Calculations with LDA in Quantum ESPRESSO 7.5 are used to find the biaxial strain in the (10-10) plane for which KNbO3 (R3m) attains a refractive index of 2.365, to within 0.003. The geometries used here had been obtained beforehand by relaxation with PBEsol. The settings considered here are restricted to -2, -1, 0, +1 and +2 %.

The first run, at 0 %, yields 2.353. The value is too low. To determine which way the setting should be changed, a further run is performed at -1 %, which gives 2.366.

With this value, the target of 2.365 is met within the tolerance, so the search was ended after two runs. Exactly 2.365 is estimated, by interpolation between the runs, to lie at about -0.92 %.